Screening crystals of four elements by net spin moment per atom: a guide for beginners

In this example we have 15 crystals of four elements and want to find one whose net spin moment per atom is 0.376 μB, within 0.070 μB. The net spin moment per atom is calculated for one candidate at a time, using r2SCAN+rVV10 in the unnamed plane-wave code.

The density of states near the Fermi level of each candidate is already known from earlier calculations, and the table below lists it.

<table>
<tr><th>candidate</th><th>structure</th><th>DOS within 0.2 eV of the Fermi level (states/eV per atom)</th></tr>
<tr><td>Sr2TiFeO6</td><td>P4/mmm</td><td>0.088</td></tr>
<tr><td>MnFe3Co2Pt2</td><td>Pmmm</td><td>0.592</td></tr>
<tr><td>Lu2ZrCoO6</td><td>Fm-3m</td><td>0.428</td></tr>
<tr><td>ScTi2BiO6</td><td>R3</td><td>0.281</td></tr>
<tr><td>TiSi3SnC3</td><td>P3m1</td><td>0.209</td></tr>
<tr><td>MnFe3Pd2Pt2</td><td>Pmmm</td><td>0.606</td></tr>
<tr><td>Ti2VSe2S4</td><td>P3m1</td><td>0.241</td></tr>
<tr><td>Nb4CrCN4</td><td>R3m</td><td>0.360</td></tr>
<tr><td>Ti2CrSe2S4</td><td>P3m1</td><td>0.320</td></tr>
<tr><td>V2Co4Si3Ge</td><td>Amm2</td><td>0.775</td></tr>
<tr><td>Ba2TaRuO6</td><td>Fm-3m</td><td>0.331</td></tr>
<tr><td>V2TeSe2S</td><td>P3m1</td><td>0.545</td></tr>
<tr><td>SrLuFe2O5</td><td>P4/mmm</td><td>0.236</td></tr>
<tr><td>MnFe3Ni2Pt2</td><td>Pmmm</td><td>0.461</td></tr>
<tr><td>La2ZrCoO6</td><td>Fm-3m</td><td>0.487</td></tr>
</table>

Earlier results for crystals of four elements show that those with a higher density of states near the Fermi level mostly have a larger net spin moment per atom as well, and we can use this to guide our choice. A first calculation for V2Co4Si3Ge gives 0.511 μB. To bring the value down toward the target, we pick a crystal with a lower density of states near the Fermi level, namely MnFe3Co2Pt2 with 0.592 states/eV per atom. It yields 2.179 μB. The result for MnFe3Co2Pt2 has moved away from the target, against our rule of thumb, which shows that the density of states near the Fermi level is not all that matters. We continue the search from here. Since the result is too high, the next candidate should have a lower density of states near the Fermi level. Sr2TiFeO6, at 0.088 states/eV per atom, gives 0.380 μB. This crystal therefore meets the target of 0.376 μB within the tolerance, and the search stops after three runs.